Selecting a crystal by work function from films that contain cadmium

The goal is a work function of 3.81 eV, with a tolerance of 0.05 eV. We go through 13 films that contain cadmium one at a time and calculate the work function with PBEsol in VASP 6.6.1. The following table lists the mean nearest-neighbour distance for each candidate, taken from earlier calculations.

| candidate | crystal structure | film | mean nearest-neighbour distance (Å) |
|---|---|---|---|
| CdSnBiSb(11-20) | R3m | 7.0 Å | 2.816 |
| YCdPt(110) | I4mm | 7.8 Å | 2.848 |
| La3Cd4Hg2(11-20) | – | 8 Å, Cd at the surface | 3.031 |
| Al2CdPt(10-10) | P-3m1 | 14.2 Å | 2.529 |
| Mg3Cd(10-11) | P6_3/mmc | 11.0 Å | 3.026 |
| Cd3Ni2O5(110) | – | 9 Å, Ni at the surface | 1.988 |
| Mg10CdPb(10-10) | P-62m | 14.3 Å | 3.075 |
| CdAg3(0001) | P6_3/mmc | 9.6 Å | 2.880 |
| CaCdAu2(110) | Heusler | 4.9 Å | 2.869 |
| Cd2Au3(001) | C2/m | 9.5 Å | 2.757 |
| CaCdPb(10-10) | P-62m | 20.0 Å | 3.065 |
| Li2Mg15Cd3(111) | – | 13 Å, Li at the surface | 3.102 |
| Al2Cd(001) | – | 8 Å, Al at the surface | 2.980 |

Earlier results for films that contain cadmium show that those with a larger mean nearest-neighbour distance mostly have a smaller work function. This guides the choice of the next candidate.

The search begins with Al2CdPt(10-10). Its work function comes out at 4.11 eV. This is too high, so the next candidate has a larger mean nearest-neighbour distance: Cd2Au3(001), at 2.757 Å. It gives 4.51 eV. With Cd2Au3(001), the result moves the wrong way despite the rule of thumb. Other factors besides the mean nearest-neighbour distance matter, and the search goes on. To bring the result down toward the target, we choose a larger mean nearest-neighbour distance: Mg10CdPb(10-10) with 3.075 Å, giving 3.47 eV. The last two results suggest, by a linear estimate, a mean nearest-neighbour distance of about 2.971 Å, so the next candidate is Al2Cd(001) (2.980 Å). Its result is 4.33 eV. A straight line through the last two results puts the target at a mean nearest-neighbour distance of about 3.037 Å. Of the remaining candidates, La3Cd4Hg2(11-20) comes nearest (3.031 Å) and gives 3.75 eV. To bring the result up toward the target, we choose a smaller mean nearest-neighbour distance: Mg3Cd(10-11) with 3.026 Å, giving 3.84 eV. That identifies the crystal in question, which ends the search after six runs.